On the biaxial strain in the (001) plane required for a given strain normal to the plane in VAlFe2 (Heusler)

The question addressed here is what biaxial strain in the (001) plane gives VAlFe2 (Heusler) a strain normal to the plane of 0.673 %, allowing a deviation of 0.060 %. It is answered by calculations with PBEsol in VASP 6.6.1. The setting may take the values -1, -0.5, +0.5 and +1 % and no others.

A first calculation at −0.5 % gives a value of 0.320 %. The result up to this point is too low. Given that a crystal that is stretched in a plane usually gets thinner across it, the setting −1 % is taken next, and it gives 0.646 %. The result is within the tolerance, so no further runs are needed. The search required two runs in total.